Task: among 15 crystals of space group R3m, find one with a volume per atom of 16.7 Å³, within 0.9 Å³. Each candidate is calculated separately with LDA in CP2K 2026.2. Each candidate's mean atomic mass is given below. It does not need to be calculated:

```
candidate   mean atomic mass (u)
GeSn2C                      80.5
Mg4SnTe4Se                  80.5
MgZnTe2                     86.2
AlGa2InSb4                  96.0
AlInCdO4                    45.5
Mn4PbTe4Se                 101.6
CdPbSeS                    107.7
Mg2Zn3S5                    40.5
ZrTiPTe2                    85.1
MgSiAsP                     39.6
HgPb3Se4                   142.3
SiSn3C6                     45.6
ZnAlInO4                    38.7
CoNiSi2Sb2                  69.6
MgCdTe2                     98.0
```

The choice is guided by earlier results for crystals of space group R3m, where a larger volume per atom is mostly found together with a higher mean atomic mass.

1. We start with Mg4SnTe4Se. Its volume per atom comes out as 25.8 Å³.
2. Too high. A lower mean atomic mass is needed, so AlInCdO4 (45.5 u) is next, giving 12.0 Å³.
3. From a linear estimate based on the last two results, the target lies near a mean atomic mass of 57.4 u. We take SiSn3C6 (45.6 u) and get 12.8 Å³.
4. That is too low, so the next candidate should have a higher mean atomic mass: CoNiSi2Sb2, with 69.6 u. It gives 16.4 Å³.

This crystal matches the target of 16.7 Å³ within the tolerance, so it is the one we were looking for.